### Screening crystals of space group Pmmm for a target net spin moment per atom

Calculations with LDA in Quantum ESPRESSO 7.5, done for one candidate at a time, are used to find which of 9 crystals of space group Pmmm has a net spin moment per atom of 0.975 μB, within 0.020 μB. Geometries come from an earlier relaxation with PBEsol.

The table below lists the density of states near the Fermi level of each candidate, taken from earlier calculations.

```
candidate   DOS within 0.2 eV of the Fermi level (states/eV per atom)
FeNiPdPt                                                        0.927
AlFePtRh                                                        0.979
Mn2Ni4AuPd                                                      0.937
MnFeCoNi                                                        1.518
AlFePdRh                                                        0.967
Mn2Ni4PdPt                                                      1.115
FeCoPdPt                                                        0.816
MnFeNi2                                                         1.352
FeCoNiPt                                                        0.800
```

Guiding the choice is a trend seen in earlier results for crystals of space group Pmmm: a higher density of states near the Fermi level mostly goes with a smaller net spin moment per atom. For MnFeNi2, the first candidate, the result is 1.159 μB. Since the result is too high, the next candidate has a higher density of states near the Fermi level. MnFeCoNi, with 1.518 states/eV per atom, gives 0.965 μB. Since the result falls within the tolerance of the target, this crystal is the answer and the search ends.